**Finding the pressure that gives Si2CO6 (C2) a chosen density**

At which pressure does the density of Si2CO6 (C2) reach 3.105 g/cm³, within 0.010 g/cm³? Calculations with MACE-MPA-0 in MACE answer this. Runs can only be done at 0, 2.5, 5 and 10 GPa.

At 0 GPa, the first value is 2.825 g/cm³. The current result is too low, and pressure raises the density. The search therefore continues with 5 GPa, which gives 2.973 g/cm³.

Drawing a straight line through the last two results puts the target near 9.5 GPa. The next run is at 10 GPa, the nearest setting available, and gives 3.108 g/cm³. That lies within the tolerance around the target of 3.105 g/cm³. The search stops here.

For reference, the runs described so far are listed below in their original order.

| pressure (GPa) | density (g/cm³) |
|---|---|
| 0 | 2.825 |
| 5 | 2.973 |
| 10 | 3.108 |